For MgO (rock salt), the question is which biaxial strain in the (001) plane yields a minimum direct gap of 4.33 eV within 0.02 eV. Calculations with PBE, carried out in VASP, provide the answer. Calculations are available only at the following settings: -1.2, 0, +1.2 and +2.4 %.

The first run, at 0 %, gives 4.49 eV.

This is too high, and a single run does not show which way to go, so a second run is made at +1.2 %. It gives 4.32 eV. This meets the target: at +1.2 %, the value is 4.32 eV, close enough to 4.33 eV. The search took two runs.